Which of these 8 point defects in crystals that contain selenium has a defect formation energy of 2.9 eV, within 0.1 eV? We find out by calculating one candidate after another with PBE in SIESTA 5.4.2.

The table lists the maximum shift of a host atom of every candidate, taken from earlier calculations.

| candidate | crystal structure | defect | max. shift of a host atom (Å) |
|---|---|---|---|
| Sn2SeS3 | Ima2 | S-on-Se antisite, cell of 24 atoms | 0.027 |
| Zn2CdSeS2 | P3m1 | S vacancy (next to 1 Cd and 3 Zn), cell of 23 atoms | 1.133 |
| Zn6SeS5 | Cm | Se-on-S antisite (site 2 of 5), cell of 24 atoms | 0.108 |
| Cd4SeS3 | P-43m | Se vacancy, cell of 31 atoms | 0.613 |
| Cd4Te2SeS | P3m1 | Cd vacancy (next to 4 Te), cell of 31 atoms | 0.347 |
| Zn4Te2SeS | P3m1 | Te vacancy (site 1 of 2), cell of 31 atoms | 1.124 |
| Na6GeSe | P-6m2 | Na vacancy (11-fold site), cell of 23 atoms | 0.970 |
| GeSb2Te3Se | – | Te vacancy (next to 3 Ge and 3 Sb), sheet, cell of 27 atoms | 0.276 |

The choice is guided by earlier results for point defects in crystals that contain selenium, in which a larger maximum shift of a host atom mostly meant a higher defect formation energy. The first crystal calculated is the Se-on-S antisite in Zn6SeS5. Result: 0.5 eV. The value falls short. A larger maximum shift of a host atom should help, so the Na vacancy in Na6GeSe, at 0.970 Å. It gives 0.0 eV. The rule of thumb fails for the Na vacancy in Na6GeSe: its result moves away from the target. The maximum shift of a host atom is not the whole story, and we keep going. Since that is too low, we pick a crystal with a larger maximum shift of a host atom, namely the S vacancy in Zn2CdSeS2 at 1.133 Å. It gives 3.7 eV. Join the last two results with a straight line and the target falls at a maximum shift of a host atom near 1.098 Å. We take the Te vacancy in Zn4Te2SeS, with 1.124 Å, and get 2.9 eV. So this is the crystal we were looking for.